Out of 9 crystals of space group Pm, I looked for one with a band gap of 1.12 eV, within 0.06 eV. Each candidate was calculated in turn using PBEsol in ABINIT.

The following table shows the formation energy of each candidate, which was obtained in earlier calculations.

```
candidate   formation energy (eV/atom)
Si5GeN8                          -1.08
VCrB7C                           -0.24
SiGeSn2O8                        -1.89
Ga3InAs2N2                       -0.14
Ti7IrSi8                         -0.77
Y2GaInN4                         -0.88
ZnBe3TeO3                        -1.70
Si12Ge3C                          0.11
Ga5InAs3P3                       -0.32
```

The choice of candidates was guided by earlier results for crystals of space group Pm, in which a higher formation energy is mostly accompanied by a smaller band gap.

First, Ti7IrSi8 was calculated, and the result is 0.00 eV. As this is too low, a crystal with a lower formation energy was needed, and Si5GeN8, at -1.08 eV/atom, gives 4.01 eV. A linear estimate based on the last two results suggests a formation energy of about -0.86 eV/atom. Of the remaining crystals, Y2GaInN4 (-0.88 eV/atom) lies nearest to this, and its result is 0.64 eV. The search therefore ended without a match. On the basis of the results so far and the rule guiding the search, the crystal being sought should have a formation energy between -1.08 eV/atom and -0.88 eV/atom, yet none of the untried candidates falls within that range. The closest result was that of Y2GaInN4, at 0.64 eV.